Target: strain normal to the plane of SrHfO3 (Imma) equal to 0.867 % ± 0.200 %, varying the biaxial strain in the (001) plane. Method: PBE, run in GPAW 26.7.0. Calculations are available only at the following settings: -3, -1.5, +1.5 and +3 %.

The first run, at -3 %, gives 1.892 %.

The current result is too high, and a crystal that is stretched in a plane usually gets thinner across it. The search therefore moves to -1.5 %. Result: 0.953 %. The deviation from 0.867 % is within the tolerance. The search is complete after two runs.